For TiO2 (I4_1/amd), the thickness of a film with (001) faces is sought that yields a band gap of 1.73 eV, with a tolerance of 0.02 eV. Answers are obtained from LDA calculations carried out with CP2K. The set of settings at which runs were possible comprises 4.9, 7.3, 9.7 and 12.1 Å and no others.

The first run, at 7.3 Å, gives 1.50 eV.

This value is too low, and since a single run does not indicate the direction of change, a second run is made at 12.1 Å. It gives 1.30 eV.

Reversing direction after the unfavourable step, we perform a run at 4.9 Å, which gives 1.74 eV.

With this result inside the tolerance, the search is complete after three runs in total.